### Tuning the volume per atom of SnO2 (rutile) by biaxial strain in the (001) plane

We ask at which biaxial strain in the (001) plane the volume per atom of SnO2 (rutile) reaches 12.809 Å³, within 0.050 Å³. PBEsol calculations in VASP 6.6.1 answer this. Calculations are available only at 0, +1.5, +3 and +4.5 %.

The first run, at +1.5 %, gives 12.457 Å³. The value so far is too low. Since stretching a crystal usually gives it more volume, the next run uses +4.5 %. It gives 12.985 Å³.

A straight line through the last two runs reaches the target at about +3.5 %. The nearest available setting is +3 %. It gives 12.714 Å³. Results for +3 % and +4.5 % enclose the target of 12.809 Å³. These settings are neighbours, and both miss the tolerance. The best result is 12.714 Å³, for +3 %. Interpolating linearly gives an estimate of about +3.5 %.